Calculations with rigid-ion Morse in LAMMPS are used to locate the pressure at which the lattice parameter c of Sr2ZrTiO6 (P4/mmm) equals 7.8666 Å to within 0.0040 Å. Runs are available only at 0, 1.5, 3 and 6 GPa.

At 0 GPa, the starting point, the result is 7.9469 Å. The current value is too high, and pressure usually shortens the lattice parameters. This points to 1.5 GPa as the next setting. It gives 7.9244 Å.

A straight line through the last two runs reaches the target at about 5.4 GPa. The nearest available setting, 6 GPa, gives 7.8647 Å. The value falls inside the tolerance, and the search ends here.